### A search among crystals of space group I-4 that contain sulfur for a given effective hole mass

The aim is to identify, among 10 crystals of space group I-4 that contain sulfur, one with an effective hole mass of 0.33 mₑ within 0.02 mₑ. The candidates are calculated one after the other with HSE06 in VASP.

The table below lists the band gap of the candidates, as obtained in earlier calculations.

```
candidate   band gap (eV)
Ga4SeC2S              2.2
AlGaAu2S4             1.5
Na2AlGaS4             4.3
LiAgB2S4              3.1
GeSnS4                3.4
In4SeC2S              1.3
InTlAg2S4             1.0
Al4SeC2S              2.3
ZnBeGaCuS4            3.3
Al2CuAuS4             2.5
```

For crystals of space group I-4 that contain sulfur, a larger band gap has mostly been found to go with a larger effective hole mass in earlier results, and the choice of the next candidate is guided accordingly.

The calculation is first performed for AlGaAu2S4, yielding an effective hole mass of 0.56 mₑ. To lower the result, a crystal with a smaller band gap is required, and InTlAg2S4, with 1.0 eV, is selected. It gives 0.33 mₑ. Since this value lies within the tolerance, the crystal is identified as the one that was sought, two runs having been made in all.